Which of 10 crystals of two elements has a volume per atom of 29.4 Å³, within 0.6 Å³? We calculate the volume per atom with N12-SX in VASP, one candidate at a time. Before starting, here is the mean atomic mass of every candidate:

| candidate | structure | mean atomic mass (u) |
|---|---|---|
| InTe | rock salt | 121.2 |
| GaAs | zinc blende | 72.3 |
| TaP | I4_1md | 106.0 |
| Al2Ru | Fddd | 51.7 |
| AlTe | rock salt | 77.3 |
| TiTa | CsCl type | 114.4 |
| HgSe | zinc blende | 139.8 |
| TaP | rock salt | 106.0 |
| WO3 | P4/nmm | 58.0 |
| TaP | WC type | 106.0 |

We pick candidates with one trend in mind. In earlier results for crystals of two elements, a higher mean atomic mass mostly came with a larger volume per atom.

For WO3, our first candidate, the calculation gives 13.9 Å³. We need a higher result, which points to a higher mean atomic mass. HgSe, with 139.8 u, gives 29.6 Å³. This is within the tolerance, so this crystal is the one we were looking for.